To find a crystal among 14 crystals of space group Cm with a band gap of 1.720 eV (within 0.100 eV), candidates were calculated one after another at the WC level using Quantum ESPRESSO 7.5. The crystal structures used in these calculations had previously been relaxed at the PBE level.

The table below gives the known mean atomic mass for all candidates.

| candidate | mean atomic mass (u) |
|---|---|
| GeSnSe2 | 87 |
| GaInN2 | 53 |
| SnPbTeS | 121 |
| Zr3Ti3MoN7 | 44 |
| CuAu2TeS3I | 101 |
| ZrHfN2 | 74 |
| Li2CuTeS3I | 54 |
| Sc2AlGaB2N6 | 24 |
| Y2SiGeO7 | 36 |
| Bi2Sb2Te3Se3 | 128 |
| LuAlGa2O6 | 44 |
| ScGa2InO6 | 40 |
| HfGePb2N4 | 90 |
| PbBi3 | 209 |

Among crystals of space group Cm, a higher mean atomic mass has mostly gone with a smaller band gap in earlier results, and the choice of candidates is guided by this.

1. For the first candidate, CuAu2TeS3I, the calculation gives 0.549 eV.
2. With the result below the target, we turned to GaInN2, whose mean atomic mass of 53 u is lower, and found 0.288 eV.
3. This result for GaInN2 goes against the rule of thumb, moving away from the target, and so the mean atomic mass cannot be all that matters. Being too low, this led us to a candidate with a lower mean atomic mass, namely Sc2AlGaB2N6 (24 u), for which the calculation gives 2.063 eV.
4. A linear estimate from the last two results places the target near a mean atomic mass of 30 u. The closest remaining candidate is Y2SiGeO7, with 36 u. It gives 4.304 eV.
5. For Y2SiGeO7, the result moved away from the target rather than toward it, indicating that more than the mean atomic mass is at play. Being too high, this led us to a candidate with a higher mean atomic mass, namely Zr3Ti3MoN7 (44 u), for which the calculation gives 0.000 eV.
6. The value lies below the target, and the next candidate, ScGa2InO6, has a lower mean atomic mass of 40 u. It yields 1.798 eV.

The search therefore ends with this crystal, which is the one that was sought.